# Finding the share of Pb replaced by Sn that gives Pb4TeSe2S (Pmmm) the wanted formation energy

Here we search for the share of Pb replaced by Sn at which the formation energy of Pb4TeSe2S (Pmmm) equals −0.482 eV/atom to within 0.004 eV/atom, using PBEsol in VASP. The workflow supports runs at 0, 25, 50, 75 and 100 % and at no other settings.

At 100 %, the first run gives −0.395 eV/atom. A first run at the outermost setting gave a value that was too high. The only way to go from there is toward the other end, so we tried 75 % next and got −0.420 eV/atom.

The last step went the right way but not far enough, so we go further, to 25 %. That gives −0.462 eV/atom. From a straight line through the two latest points, the target should lie near 1 %. At 0 %, the nearest available setting, we get −0.480 eV/atom. This meets the target of −0.482 eV/atom within the tolerance, so no further runs are needed.